We search 15 crystals of space group R-3m that contain nitrogen for a crystal whose density is 9.815 g/cm³ to within 0.300 g/cm³. Each candidate is calculated separately with PBE, using VASP 6.6.1.

We already have the mean atomic mass for each crystal, as follows.

```
candidate  mean atomic mass (u)
Mn2HN                      31.2
Hf3V2N5                    70.7
Zr2V3N5                    40.5
Zr2Ta3N5                   79.5
YGa3N4                     44.3
YSc3Al4N8                  27.7
Y2ScAlN4                   38.2
Nb3VN4                     48.2
V5C2N3                     32.1
Y5Al2N7                    42.6
Nb3CrN4                    48.3
Al3In2N5                   38.1
YScAl2N4                   30.5
Hf3Ti4N7                   58.9
TaNb3N4                    64.5
```

For crystals of space group R-3m that contain nitrogen, earlier results suggest that the density is mostly higher where the mean atomic mass is higher. We use this as a guide. We start with Y2ScAlN4, which gives 5.138 g/cm³. The value is too low. Hf3V2N5, whose mean atomic mass is higher at 70.7 u, comes next and gives 11.089 g/cm³. A linear estimate from the last two results places the target near a mean atomic mass of 63.7 u. The nearest remaining candidate is TaNb3N4 (64.5 u), which yields 9.915 g/cm³. With this result inside the tolerance, the search stops here, after three runs.